## AlN (wurtzite): finding the biaxial strain in the (0001) plane that gives a chosen minimum direct gap

This section determines the biaxial strain in the (0001) plane at which AlN (wurtzite) attains a minimum direct gap of 5.06 eV, with a tolerance of 0.04 eV. All runs use r2SCAN in VASP 6.6.1. The settings open to calculation are -1, 0, +1 and +2 %.

The first run, at +2 %, gives 4.51 eV. With the first run at the edge of the range and its value too low, one side of the range is closed. The next run is at 0 %. Its value is 4.94 eV. By a linear estimate, the target lies at about -0.6 %. The closest setting we can use is -1 %, which gives 5.15 eV. The settings -1 % and 0 % are neighbours in the list of those available. The target of 5.06 eV lies between their results. Neither result falls within the tolerance. The closer of the two is -1 %, with 5.15 eV. A straight line between the two results reaches the target at about -0.6 %.

For reference, the next table records every run in this section. The rows follow the order in which the runs were made.

```
strain (%),minimum direct gap (eV)
2,4.51
0,4.94
-1,5.15
```